Using PET-OMAD-S in UPET, we calculate the elastic constant C13 of 16 crystals of three elements one after the other until one reaches 95 GPa within 5 GPa. The table below lists the volume per atom for every candidate, taken from earlier calculations.

```
candidate          volume per atom (Å³)
SnSiO4 (I4_1/amd)                 10.67
Si3Ge3Sn2 (R3m)                   24.37
LaRh2Si2 (I4/mmm)                 17.13
InAuTe2 (R3m)                     32.92
Hf3TiH8 (I4/mmm)                   8.13
InCuAu2 (P-6m2)                   17.03
KGeSb (P6_3mc)                    31.25
CaNi2Ge2 (I4/mmm)                 16.06
MgGa3Pt (I4mm)                    17.53
TaMoN2 (P4/mmm)                   10.22
AlB5Sb6 (P3m1)                    19.36
MgTi3B8 (P6/mmm)                   8.58
TaWGe (P3m1)                      16.95
SbAsO4 (I4_1/a)                   12.22
Sn2SbBr (P-6m2)                   30.84
CdCN2 (R-3m)                      13.05
```

The choice of the next candidate follows a trend seen in earlier results for crystals of three elements: a larger volume per atom mostly comes with a lower elastic constant C13.

We take CaNi2Ge2 first and obtain an elastic constant C13 of 77 GPa. Too low a value calls for a smaller volume per atom. With 13.05 Å³, CdCN2 fits, and its calculation yields 77 GPa. The value lies below the target. We therefore choose TaMoN2, with a smaller volume per atom of 10.22 Å³, and obtain 176 GPa. From a linear estimate through the last two points, the target requires a volume per atom near 12.54 Å³. The nearest remaining candidate is SbAsO4, at 12.22 Å³, which gives 94 GPa. This is the crystal the search looks for, and the search ends after four runs.